The question is at which biaxial strain in the (0001) plane the minimum direct gap of Na3I2Cl (P-3m1) reaches 5.28 eV, within 0.01 eV. We answer it with G0W0@LDA calculations in ABINIT 10.8.3. Before these calculations, the structures had been relaxed with PBE. Any run has to use one of -1.5, 0, +1.5 and +3 %. Settings in between are not available.

At 0 % the result is 5.22 eV. Too low, and with a single point the direction is unclear. A second run at -1.5 % gives 5.14 eV. Fit a straight line to the last two results and the target lands at roughly +1.1 %. At +1.5 %, the nearest setting, we get 5.28 eV. The result matches 5.28 eV within the tolerance, which ends the search after three runs.